Working out the strain along [110] under uniaxial stress needed for a given volume per atom in K2TiCl6 (Fm-3m)

The question was at which strain along [110] under uniaxial stress the volume per atom of K2TiCl6 (Fm-3m) would reach 25.49 Å³, within 0.02 Å³, and we answered it with PET-OMAD-S calculations in UPET. Only the settings -1.6, -0.8, 0, +0.8 and +1.6 % are admissible for the calculations.

At +0.8 %, the starting point, the calculation gave 25.68 Å³. At this point the value was too high. We knew that stretching a crystal usually gives it more volume, so we moved to 0 %, which gave 25.58 Å³. The linear estimate from the last two runs put the target at about -0.72 %, so we went to -0.8 %, the nearest available setting. That gave 25.49 Å³. This result was close enough to the target of 25.49 Å³, and the search ended after three runs.